A search through crystals that contain zinc for a wanted maximum zone-centre phonon frequency without LO shift

Which of 11 crystals that contain zinc has a maximum zone-centre phonon frequency without LO shift of 249.8 cm⁻¹, within 20.0 cm⁻¹? To answer this, the maximum zone-centre phonon frequency without LO shift was calculated one candidate at a time using rVV10 in the unnamed code.

For each of the candidates, the mean nearest-neighbour distance had already been calculated previously, and the values are listed below.

```
candidate	structure	mean nearest-neighbour distance (Å)
MgZn2Hg3O6	P3m1	2.06
ZnPbSe2	P6_3mc	2.61
ZnPb2Br6	I4/mmm	2.84
ZnS	rock salt	2.57
CdZnS2	P-6m2	2.40
MnZnCl4	C2/m	2.51
ZnAu	CsCl type	2.78
ZnPbS2	P6_3mc	2.49
ZnPb3O4	P4/mmm	2.22
ZnGeSn2O4	P4/nmm	2.13
Zn2Al2Se5	P-3m1	2.48
```

Among crystals that contain zinc, previous results suggest that when the mean nearest-neighbour distance is larger, the maximum zone-centre phonon frequency without LO shift is mostly lower, so this relation was used to select candidates.

Starting with ZnS, the maximum zone-centre phonon frequency without LO shift comes out as 32.8 cm⁻¹. Since the result is too low, I chose a crystal with a smaller mean nearest-neighbour distance next, namely ZnPb3O4 (2.22 Å), and it gives 507.0 cm⁻¹. The last two results give a straight line that reaches the target at a mean nearest-neighbour distance of roughly 2.41 Å, and CdZnS2, whose mean nearest-neighbour distance of 2.40 Å is nearest among those left, gives 306.3 cm⁻¹. A linear estimate from the last two results places the target near a mean nearest-neighbour distance of 2.45 Å. Among the candidates left, Zn2Al2Se5 is closest at 2.48 Å, and its result is 439.9 cm⁻¹. This does not fit the rule of thumb, since the result for Zn2Al2Se5 is further from the target, which means that more than the mean nearest-neighbour distance is involved, and the search continues. Because the last result is too high, MnZnCl4 was taken next, as its mean nearest-neighbour distance of 2.51 Å is larger, and the calculation gives 245.6 cm⁻¹. This meets the target of 249.8 cm⁻¹ within the tolerance, so the search ends with this crystal after five runs.